**Finding the biaxial strain in the (11-20) plane that gives Mg3ZnO4 (P3m1) a chosen density**

For Mg3ZnO4 (P3m1), the question is which biaxial strain in the (11-20) plane brings the density to 3.48 g/cm³, within 0.01 g/cm³. Runs with PET-OMAD-S in UPET 0.3.1 settle it. For this question the available settings are -3, -1.5, 0, +1.5 and +3 %, and the answer must be drawn from among them.

The search starts at 0 %, where the calculation gives 3.53 g/cm³. The value so far is too high. Since stretching a crystal usually lowers its density, the next setting lies on the side that corrects this, and it is +1.5 %. It gives 3.48 g/cm³. The target of 3.48 g/cm³ is thus met within the tolerance, and the search ends.